We wanted to find the pressure at which the Fermi velocity of TaSe2 (R3m) came to 3.56 ×10⁵ m/s, within 0.02 ×10⁵ m/s, and answered this with HISS calculations in the unnamed plane-wave code. All crystal structures had been relaxed beforehand with r2SCAN+D3(BJ). Runs could be carried out only at 0, 2, 4, 6 and 8 GPa, so the search was restricted to these settings.

At 0 GPa, the first calculation gave 3.37 ×10⁵ m/s. With the first run at the end of the available range and its result too low, every remaining candidate lay on one side. We took 4 GPa next and obtained 3.57 ×10⁵ m/s. The result was close enough to 3.56 ×10⁵ m/s, within the tolerance, and the search stopped here. Interpolating between the runs, exactly 3.56 ×10⁵ m/s would have been reached at about 3.80 GPa.